# Screening of crystals of two elements for a wanted density

Which of 16 crystals of two elements has a density of 5.78 g/cm³, within 0.40 g/cm³, is determined with revPBE+D3(BJ) in VASP, the density being calculated for one candidate at a time. Values of the mean atomic mass are known for all candidates and are summarised below.

| candidate | structure | mean atomic mass (u) |
|---|---|---|
| La2O3 | P-62m | 65.2 |
| HfC | rock salt | 95.3 |
| MoTe2 | P6_3/mmc | 117.0 |
| TiC | rock salt | 29.9 |
| BP | zinc blende | 20.9 |
| InSe | P-6m2 | 96.9 |
| MnO2 | P-3m1 | 29.0 |
| TaN | P-62m | 97.5 |
| CO2 | I-42d | 14.7 |
| MnPt | P4/mmm | 125.0 |
| NaCl | rock salt | 29.2 |
| ScAl3 | Cu3Au type | 31.5 |
| CaNi2 | cubic Laves | 52.5 |
| WS2 | P6_3/mmc | 82.7 |
| ScRu3 | Cu3Au type | 87.0 |
| PbTe | rock salt | 167.4 |

For crystals of two elements, a higher mean atomic mass has mostly been found together with a higher density. The next candidate is chosen on this basis.

The first candidate is MnPt, for which a density of 14.28 g/cm³ is obtained.

Since the target has been exceeded, ScAl3 is chosen for its lower mean atomic mass of 31.5 u, and it gives 3.21 g/cm³.

With a straight line through the last two results, the target is placed at a mean atomic mass of about 53.2 u. Of the candidates left, CaNi2 is nearest, at 52.5 u, and the result is 5.96 g/cm³.

The target is met by this crystal, so no further candidates are examined.